## Search over strain along [100] under uniaxial stress for a given minimum direct gap of Zr3HfSe8 (C2/m)

The aim is to find the strain along [100] under uniaxial stress at which the minimum direct gap of Zr3HfSe8 (C2/m) reaches 0.644 eV, within 0.004 eV. This is determined from r2SCAN calculations in GPAW. The available settings are limited to -1.2, 0, +1.2 and +2.4 %.

The first run, at 0 %, gives 0.589 eV. A second run at +2.4 % is needed to establish the direction, since the first value is too low. It gives 0.643 eV. The value falls inside the tolerance, which ends the search.